The task was to identify which of 11 crystals of space group P-3m1 has a Young's modulus of 342.4 GPa within 10.0 GPa. The Young's modulus was computed successively for individual candidates with PET-OMat-S in UPET 0.3.1. The mean nearest-neighbour distance of each candidate, known from earlier calculations, is listed in the following table.

| candidate | mean nearest-neighbour distance (Å) |
|---|---|
| SnPb2Se3 | 3.07 |
| Ni3CuAu2Sn6 | 2.61 |
| CaLi2Ag3 | 2.77 |
| BaCd2As2 | 2.90 |
| Hf3Ti3Al6C10 | 2.10 |
| Bi2SbTe3 | 3.21 |
| CoRu4 | 2.60 |
| Co2NiGe6 | 2.44 |
| LaMg2Ge2 | 2.83 |
| TiCrN2 | 2.08 |
| Ca3SeS2 | 2.89 |

The choice of candidates was guided by earlier results for crystals of space group P-3m1, in which a larger mean nearest-neighbour distance mostly goes with a lower Young's modulus. The first candidate, Ca3SeS2, gives a Young's modulus of 88.6 GPa. To raise the result, we selected a crystal with a smaller mean nearest-neighbour distance: TiCrN2, at 2.08 Å. Its calculation yields 342.1 GPa. With the tolerance met, this crystal is identified as the one sought.